Finding the biaxial strain in the (100) plane that gives Ni3PtGe4 (Pm) a chosen density

We want the biaxial strain in the (100) plane that brings the density of Ni3PtGe4 (Pm) to 9.82 g/cm³, to within 0.01 g/cm³. Calculations with PBEsol in Quantum ESPRESSO 7.5 are used to find it. In this workflow the setting can take the values 0, +0.75, +1.5 and +2.25 % and nothing in between.

A first run at 0 % yields 9.89 g/cm³.

So far the result is too high, and stretching a crystal usually lowers its density. The search therefore moves to +0.75 %, on the side that corrects this, and obtains 9.82 g/cm³. That is close enough to 9.82 g/cm³ to fall within the tolerance, and the search stops after two runs.